Searching crystals of two elements for a wanted Young's modulus

The task is to find, among 14 crystals of two elements, a crystal whose Young's modulus is 65 GPa to within 8 GPa. The Young's modulus is computed with PET-MAD-S 1.6 in UPET, one crystal after another.

The volume per atom of every candidate is already known from previous calculations. The values are collected here:

```json
[
  {"candidate": "Ag3Pd", "structure": "Cu3Au type", "volume per atom (Å³)": 16.74},
  {"candidate": "LuH2", "structure": "fluorite", "volume per atom (Å³)": 10.28},
  {"candidate": "Ge9C", "structure": "R3m", "volume per atom (Å³)": 20.66},
  {"candidate": "SrB6", "structure": "Pm-3m", "volume per atom (Å³)": 10.48},
  {"candidate": "Ge4C", "structure": "I-4m2", "volume per atom (Å³)": 17.89},
  {"candidate": "Ta3Nb", "structure": "P4/mmm", "volume per atom (Å³)": 18.20},
  {"candidate": "Ge5C3", "structure": "Pm", "volume per atom (Å³)": 14.27},
  {"candidate": "TaP", "structure": "I4_1md", "volume per atom (Å³)": 15.68},
  {"candidate": "Au2Bi", "structure": "cubic Laves", "volume per atom (Å³)": 21.64},
  {"candidate": "Si5Pb3", "structure": "P3m1", "volume per atom (Å³)": 26.77},
  {"candidate": "MgTe", "structure": "P6_422", "volume per atom (Å³)": 30.18},
  {"candidate": "GaSb", "structure": "Immm", "volume per atom (Å³)": 23.32},
  {"candidate": "OsSi", "structure": "CsCl type", "volume per atom (Å³)": 12.59},
  {"candidate": "Al5Cu", "structure": "Cmmm", "volume per atom (Å³)": 14.97}
]
```

For crystals of two elements, earlier results suggest a simple rule: a larger volume per atom usually means a lower Young's modulus. We let this rule steer the search.

For Ge4C, the first crystal we calculate, the Young's modulus is 147 GPa. The value exceeds the target, so GaSb, with a larger volume per atom of 23.32 Å³, comes next and gives 66 GPa. The search ends here, since this is the crystal we wanted.